To find out at which pressure the lattice parameter c of In2Ag2Au3Sn3 (Pm) equals 9.6703 Å to within 0.0080 Å, a series of PBEsol calculations was run in Quantum ESPRESSO. Only the settings 0, 1.5, 3 and 6 GPa were available for the runs.

A first run was made at 3 GPa and gave 9.6222 Å. Physics gives a clear hint here: pressure usually shortens the lattice parameters. With the value too low, the next setting to try was 0 GPa, and it produced 9.7186 Å. A straight line through the last two runs reaches the target at about 1.5 GPa, so the next run was made at the nearest available setting, 1.5 GPa, which gives 9.6658 Å. Since this result lies within the tolerance, the search was complete after three runs.